# Which of the crystals with the fluorite structure that contain fluorine meets a set band gap

The goal is a band gap of 3.644 eV, within 0.200 eV, among 8 crystals with the fluorite structure that contain fluorine. Each candidate is calculated in turn, using PBE0@PBE in GPAW 26.7.0. Structural relaxation was done separately, with PBEsol. Below, every candidate appears with its known mean atomic mass.

| candidate | mean atomic mass (u) |
|---|---|
| SnF2 | 52 |
| MgF2 | 21 |
| SrF2 | 42 |
| BaF2 | 58 |
| CdF2 | 50 |
| CaF2 | 26 |
| HgF2 | 80 |
| PbF2 | 82 |

For crystals with the fluorite structure that contain fluorine, earlier results mostly pair a higher mean atomic mass with a smaller band gap. Candidates are picked with this in mind. A first run on MgF2 yields 9.325 eV. Above target, so we choose a higher mean atomic mass. HgF2 (80 u) gives 3.752 eV. With this result, the crystal that was looked for is found after two runs.